# Finding a crystal with a chosen band gap among crystals of four elements

This search covers 12 crystals of four elements. The target is a band gap of 2.6 eV, within 0.2 eV, calculated with HSE06 in VASP 6.6.1 for one candidate at a time. Before these calculations, the structures were relaxed with PBE, which is not the method used here. For all candidates the mean atomic mass is known in advance, as listed here.

```
candidate   structure  mean atomic mass (u)
NaLi2AgS2       P-4m2                  34.8
Ba6Bi2PN        P-3m1                 128.7
ScGa2InO6          R3                  39.5
KSn2BiO6         Amm2                  58.1
ZnCd3Se2S2       P3m1                  78.1
HfTiSi2O8       I-4m2                  34.2
Y9Sc2InN12       C2/m                  48.9
BeCdHgTe3        P3m1                 117.5
GaIn2BiO6          R3                  60.4
ScGa2B3As6       P3m1                  55.5
MgZn2CdO4          Pm                  41.4
Ge2BiSbTe5         Cm                 123.8
```

Among crystals of four elements, a higher mean atomic mass has in earlier results mostly gone with a smaller band gap. The search makes use of this.

1. For the first candidate, MgZn2CdO4, the band gap is found to be 2.2 eV.
2. As the value is below the target, NaLi2AgS2 is tried next, having a lower mean atomic mass (34.8 u). It yields 2.7 eV.

This crystal is the one sought, and the search ends here.